To find which of 12 crystals that contain rhenium reached a maximum zone-centre phonon frequency without LO shift of 760.37 cm⁻¹, within 20.00 cm⁻¹, candidates were calculated singly with PET-OMat-S in UPET.

The table gives the mean atomic mass of each candidate, known in advance.

```
candidate   structure  mean atomic mass (u)
ReMoO6         P4/mbm                  47.3
ErNi4Re         F-43m                  98.0
CdRe6GeC2      P4/mmm                 132.6
ScRe5Sn2C2     I4/mmm                 123.7
Al2Re        P6_3/mmc                  80.1
NbRe             Cmmm                 139.6
Re2W             Fmmm                 185.4
SrFeReAsO6         R3                  50.1
InRe6GeC2      P4/mmm                 132.9
ErPt4Re         F-43m                 189.0
GaCuRe2        P4/mmm                 126.4
RuRe             P3m1                 143.6
```

Previous calculations on crystals that contain rhenium had shown a tendency for the maximum zone-centre phonon frequency without LO shift to be lower when the mean atomic mass was higher. That tendency guided which candidate came next. ReMoO6 was calculated first. Its maximum zone-centre phonon frequency without LO shift came to 1009.35 cm⁻¹. The value was too high, pointing to a higher mean atomic mass. The next candidate, Al2Re with 80.1 u, gave 436.00 cm⁻¹. Fitting a straight line to the two latest results gave a mean atomic mass of about 61.5 u. The nearest remaining candidate, SrFeReAsO6 with 50.1 u, yielded 768.35 cm⁻¹. This crystal met the target, and the search ended there.